Among 8 films with (11-20) faces, a crystal with an ionisation energy of 7.78 eV, within 0.05 eV, was sought by calculating the ionisation energy of one candidate after another with HSE06 in Quantum ESPRESSO 7.5. All calculations start from geometries that had been relaxed with r2SCAN.

Values of the band gap from earlier calculations are available for all candidates and are given in the table.

| candidate | crystal structure | film | band gap (eV) |
|---|---|---|---|
| AlBN2(11-20) | P3m1 | 5.7 Å | 3.522 |
| SrZrO2(11-20) | R3m | 5.5 Å | 0.298 |
| Al2PN(11-20) | P3m1 | 6.9 Å | 2.418 |
| B2PN(11-20) | R3m | 7.2 Å | 1.160 |
| Al2O3(11-20) | R3m | 7.5 Å | 4.947 |
| YH2Cl(11-20) | P6/mmm | 11.4 Å | 2.280 |
| CaZn2P2(11-20) | P-3m1 | 6.0 Å | 1.437 |
| TiSi3C4(11-20) | P3m1 | 7.8 Å | 1.521 |

In earlier results for films with (11-20) faces, the band gap and the ionisation energy mostly rise together, and this relation guided which candidate came next. Starting with SrZrO2(11-20), the calculation gives an ionisation energy of 2.72 eV. Too low a value calls for a larger band gap, so Al2O3(11-20), with 4.947 eV, follows and gives 7.75 eV. Its result meets the target of 7.78 eV within the tolerance, which identifies it as the crystal sought.